Crystals of space group P-3m1 that contain oxygen: selection by minimum direct gap

This search looks for a crystal among 10 crystals of space group P-3m1 that contain oxygen whose minimum direct gap comes to 4.93 eV, to within 0.08 eV. Each is calculated in turn with HSE06 in VASP 6.6.1. These calculations start from structures relaxed with r2SCAN. Candidates with their known mean atomic mass:

\begin{tabular}{lr}
\hline
candidate & mean atomic mass (u) \\
\hline
Ba3ZrSn2O9 & 58.98 \\
ScBiO3 & 60.39 \\
Bi2O3 & 93.19 \\
LaBiO3 & 79.18 \\
ScGa2InO6 & 39.52 \\
Ca2ZnO3 & 32.26 \\
LaSc2AlO6 & 35.18 \\
YBiO3 & 69.18 \\
HfSiO4 & 45.10 \\
SnSiO4 & 35.13 \\
\hline
\end{tabular}

Guide for the selection: in earlier results for crystals of space group P-3m1 that contain oxygen, mean atomic masses and minimum direct gaps mostly move in opposite directions.

ScGa2InO6 is run first and gives 4.03 eV. The result is below target, so Ca2ZnO3, with a lower mean atomic mass of 32.26 u, is next. It gives 4.91 eV. Target met. This crystal ends the search after two runs.